### Screening crystals that contain cobalt for a target formation energy

A search was undertaken among 11 crystals that contain cobalt for a formation energy of -0.40 eV/atom, within 0.07 eV/atom. Candidates are treated individually, with PBE in VASP 6.6.1.

Earlier calculations provide the mean nearest-neighbour distance for every candidate, as set out in the following table.

| candidate | structure | mean nearest-neighbour distance (Å) |
|---|---|---|
| FeCo2Ni | Pmm2 | 2.4699 |
| TiAlCoMo | Pmmm | 2.5994 |
| Co4Cu7Si | P-43m | 2.3457 |
| Li6CoO4 | P4_2/nmc | 1.9381 |
| Cd3CoSe2S2 | Amm2 | 2.4761 |
| MnCoSn2O6 | R3 | 2.0684 |
| CoPt3Si4 | Pm | 2.3721 |
| MgCoO2 | R-3m | 2.1056 |
| Zr3CoNi2Si3 | P3m1 | 2.4756 |
| TaCo2Ru | P4/mmm | 2.6353 |
| CoNiGe4 | P4/nmm | 2.4575 |

Among crystals that contain cobalt, earlier results indicate that a larger mean nearest-neighbour distance mostly goes with a higher formation energy. The selection of candidates is guided accordingly.

1. The search started from MgCoO2, for which the calculated formation energy is -1.66 eV/atom.
2. Since the value falls short of the target, the next candidate was chosen with a larger mean nearest-neighbour distance. This is Cd3CoSe2S2, at 2.4761 Å, and the result was -0.44 eV/atom.

As this agrees with the target of -0.40 eV/atom, the crystal in question is the one sought, found after two runs.